## Finding the share of Sn replaced by Pb at which Pd2GeSn (Pmn2_1) reaches the wanted mean nearest-neighbour distance

My goal was a mean nearest-neighbour distance of 2.5524 Å for Pd2GeSn (Pmn2_1), within 0.0008 Å, by adjusting the share of Sn replaced by Pb. I did the calculations in VASP at the LDA level. The settings available to me are 0, 25, 50, 75 and 100 %, and nothing in between.

At 0 %, the first result was 2.5474 Å.

The value from my first run was too low, and that run had used the last setting available in that direction. That left one side only, so I tried 50 % and got 2.5522 Å.

This meets the target of 2.5524 Å within the tolerance, and I ended the search after two runs.